**Searching crystals of two elements for a target band gap**

We search 13 crystals of two elements for a band gap of 4.7 eV, with a tolerance of 0.1 eV. Candidates are calculated one by one using PBE0 in VASP. The geometries used here come from earlier relaxations with LDA.

The following table gives the known mean atomic mass for each candidate.

\begin{tabular}{lr}
\hline
candidate & mean atomic mass (u) \\
\hline
SiGe3 (P-3m1) & 61 \\
BaSe2 (C2/c) & 98 \\
CrCl2 (Pnn2) & 41 \\
Si11C (R3) & 27 \\
GeO2 (rutile) & 35 \\
Nb2O5 (Pbam) & 38 \\
Si2Ge (P3m1) & 43 \\
AlN (wurtzite) & 20 \\
TiO2 (rutile) & 27 \\
GaN (wurtzite) & 42 \\
ZnTe (zinc blende) & 96 \\
SnO2 (rutile) & 50 \\
Si2Sn (P3m1) & 58 \\
\hline
\end{tabular}

The search is guided by earlier results for crystals of two elements: where the mean atomic mass is higher, the band gap is mostly smaller.

We start with SiGe3 and obtain a band gap of 1.5 eV.

This is too low, so the next candidate has a lower mean atomic mass: AlN, with 20 u. It gives 6.5 eV.

A straight line through the last two results puts the target at a mean atomic mass of about 35 u. Of those left, GeO2 comes nearest (35 u), and it gives 4.7 eV.

This crystal meets the target of 4.7 eV, and the search stops here.